This search looks for the strain along [100] under uniaxial stress at which the band gap of Al5InAs3P3 (P1) hits 1.420 eV to within 0.007 eV, using PBE+D3(BJ) as implemented in CP2K. The atomic positions and cell shapes used here were obtained earlier with PBEsol. Calculations can be done at 0, +1.2, +2.4 and +3.6 %, and at no other setting.

The first run, at 0 %, gives 1.498 eV. Because the first run already used an extreme setting and its value was too high, the search can only move in one direction. We tried +1.2 % next, which gives 1.472 eV.

A straight line through the last two runs reaches the target at about +3.6 %. The nearest setting we can use is +3.6 %, and it gives 1.360 eV. A linear estimate from the last two runs points to about +2.3 %. We run at the closest available setting, +2.4 %, and get 1.421 eV. That is close enough to 1.420 eV to count, so the search ends after four runs.

Below is the full list of runs, in the same order as they were made.

| strain (%) | band gap (eV) |
|---|---|
| 0 | 1.498 |
| 1.2 | 1.472 |
| 3.6 | 1.360 |
| 2.4 | 1.421 |